Among 10 crystals of space group R3m that contain phosphorus, we look for one whose elastic constant C13 equals 45 GPa within 1 GPa. UPET 0.3.1 calculates the elastic constant C13 at the PET-OMat-S level for one candidate at a time. For each candidate, the mean nearest-neighbour distance is known from earlier calculations and appears in the following table.

| candidate | mean nearest-neighbour distance (Å) |
|---|---|
| Ga5AsP4 | 2.39 |
| In5AsP4 | 2.59 |
| Ga2In5As3P4 | 2.55 |
| RuPbP2 | 2.36 |
| B4SbAsP2 | 2.02 |
| Al4SbAsP2 | 2.44 |
| In4Sb2PN | 2.54 |
| Al5AsP4 | 2.39 |
| Al2In5As3P4 | 2.54 |
| Ga8SbAs2P5 | 2.41 |

Earlier results for crystals of space group R3m that contain phosphorus show that a larger mean nearest-neighbour distance mostly goes with a lower elastic constant C13. This guides the choice of the next candidate.

The first candidate is In4Sb2PN, with an elastic constant C13 of 32 GPa. The result falls short of the target. We move to a smaller mean nearest-neighbour distance and take RuPbP2 (2.36 Å), which yields 45 GPa. The result lies within the tolerance, so this is the crystal we look for, found after two runs.